Finding the strain along [1-100] under uniaxial stress that gives W3MoSeS7 (P3m1) a chosen minimum direct gap

The strain along [1-100] under uniaxial stress is varied until the minimum direct gap of W3MoSeS7 (P3m1), calculated with GFN1-xTB in tblite 0.8.0, lies within 0.004 eV of 1.390 eV. The choice is limited to -1.5, -1, -0.5 and 0 %, since runs are possible only there.

At 0 %, the first run gives 1.308 eV. Too low at the end of the range: the first run leaves only one side to search. Running -1 % next gives 1.363 eV. A straight line through the last two runs reaches the target at about -1.49 %. The nearest available setting, -1.5 %, gives 1.391 eV. The result is within the tolerance, and no further run is needed.

The table below lists all runs in the order in which they were made.

| strain (%) | minimum direct gap (eV) |
|---|---|
| 0 | 1.308 |
| -1 | 1.363 |
| -1.5 | 1.391 |